# Finding the pressure that gives HfSnSO2 (P4/mmm) the mean nearest-neighbour distance we want

The question was at which pressure the mean nearest-neighbour distance of HfSnSO2 (P4/mmm) reaches 2.273 Å, within 0.001 Å. I answered it with PBEsol calculations in VASP 6.6.1. Only 0, 2, 4 and 6 GPa are available as settings for these runs.

First I tried 4 GPa and got 2.282 Å. With the current value too high, and given that pressure usually brings the atoms closer together, the sensible next step was 6 GPa. It produced 2.273 Å. This lands close enough to the target of 2.273 Å, and the search ended after two runs.